# Picking one of the crystals of three elements by its band gap

We go through 15 crystals of three elements one at a time, computing the band gap with PBE in Quantum ESPRESSO 7.5, until one lands within 0.2 eV of 7.7 eV. The structures come from an earlier relaxation with LDA, a different method from the one used here. For guidance we list the known mean atomic mass of each candidate:

```
candidate                  mean atomic mass (u)
CaZnO2 (P3m1)                              34.4
SiGeO4 (P2_1)                              27.5
NiPdSi2 (P4mm)                             55.3
MgCdS2 (P3m1)                              50.2
CaTiO3 (P4mm)                              27.2
YAlO3 (P3m1)                               32.8
MgZnO2 (P-4m2)                             30.4
KHF2 (I4/mcm)                              19.5
Mg3Zn5S8 (Pm)                              41.0
TiIrO3 (R3c)                               57.6
Ti2TaRu3 (P4/mmm)                          96.6
ScTiO3 (R3c)                               28.2
Si3SnO8 (P3m1)                             27.6
In2SbP (Cm)                                95.6
SrRuO3 (cubic perovskite)                  47.3
```

Earlier results for crystals of three elements show that those with a higher mean atomic mass mostly have a smaller band gap. This guides the choice of candidates.

We start with YAlO3 and get 3.2 eV.

The result lies below the target. Next is KHF2, whose mean atomic mass is lower (19.5 u), and it yields 7.6 eV.

The result meets the target of 7.7 eV, so this crystal is the answer.